Among 15 crystals with the zinc-blende structure, which reaches a Young's modulus of 381 GPa to within 10 GPa? VASP 6.6.1 calculations with r2SCAN, one candidate at a time, will tell. For every candidate, the mean nearest-neighbour distance is already available from previous calculations and is listed below.

```
candidate  mean nearest-neighbour distance (Å)
MgTe                                    2.7975
CuBr                                    2.4501
CdO                                     2.2058
BSb                                     2.2763
CdSe                                    2.6581
AlAs                                    2.4580
MgS                                     2.4477
HfN                                     2.1139
MgSe                                    2.5716
GeC                                     1.9794
InN                                     2.1668
BP                                      1.9624
CdS                                     2.5477
CdTe                                    2.8397
CuI                                     2.6065
```

Guide for the choice: in earlier results for crystals with the zinc-blende structure, the Young's modulus was mostly lower where the mean nearest-neighbour distance was larger. We start with MgTe and obtain 37 GPa. Below the target. Next is GeC, whose mean nearest-neighbour distance is smaller at 1.9794 Å, with a result of 375 GPa. Done: GeC, with 375 GPa.